This search looks for the biaxial strain in the (100) plane at which the density of PbTiO3 (P4mm) comes to 8.119 g/cm³, within 0.020 g/cm³. Each run uses LDA in VASP. Only the values 0, +1.2, +2.4 and +3.6 % can be sampled in the calculations.

At 0 %, the first run gives 8.355 g/cm³. The value so far is too high. We know that stretching a crystal usually lowers its density. The next run therefore used +1.2 %. It gave 8.232 g/cm³. The last two runs, joined by a straight line, point to about +2.3 %. At +2.4 %, the nearest available setting, the result is 8.106 g/cm³. This result lies close enough to the target of 8.119 g/cm³. The search stops after three runs.